### Biaxial strain in the (001) plane and the strain normal to the plane of Hf2Ta3Nb2C7 (I4mm)

For Hf2Ta3Nb2C7 (I4mm), the question was at which biaxial strain in the (001) plane its strain normal to the plane would equal 0.668 %, within 0.070 %. It was answered with PBEsol calculations run in VASP 6.6.1. The calculations could be set up only at the following settings: -2, -1, +1 and +2 %.

The first calculation was done at +1 % and gave −0.335 %. At this point the result was too low. It is known that a crystal that is stretched in a plane usually gets thinner across it, so the search moved to −2 %. This gave 0.655 %. Since this lay within the tolerance, the search was complete.